The goal was to identify which of 11 crystals that contain germanium has an effective electron mass of 0.30 mₑ to within 0.01 mₑ. For this purpose, the effective electron mass was calculated with PBE+D3(BJ) in Quantum ESPRESSO, one candidate after another. All calculations were performed on structures that had previously been relaxed with PBEsol.

The table below lists the band gap of each candidate, as known from earlier calculations.

| candidate | structure | band gap (eV) |
|---|---|---|
| Si3Ge3N8 | R3 | 2.965 |
| SiGeO4 | F-43m | 4.294 |
| In2SiGeO7 | Cm | 2.570 |
| MgGeO3 | C2/m | 2.943 |
| Si2GeSnO8 | P-4m2 | 3.398 |
| Si6GeSnO16 | C2 | 4.022 |
| Si3GeO8 | C2/m | 3.918 |
| Ga2SiGeO7 | Cm | 2.875 |
| SiGe2SnO8 | C2 | 3.007 |
| Si3GeO8 | P2/m | 3.920 |
| Mg2SiGeO6 | Cm | 3.526 |

Since earlier results for crystals that contain germanium show that a larger effective electron mass is mostly found where the band gap is larger, the search was directed accordingly.

The first candidate, SiGe2SnO8, gives an effective electron mass of 0.54 mₑ. The value exceeds the target, and we therefore selected In2SiGeO7, whose band gap of 2.570 eV is smaller. Its calculation gives 0.30 mₑ. This candidate is accordingly the crystal in question, which brought the search to an end.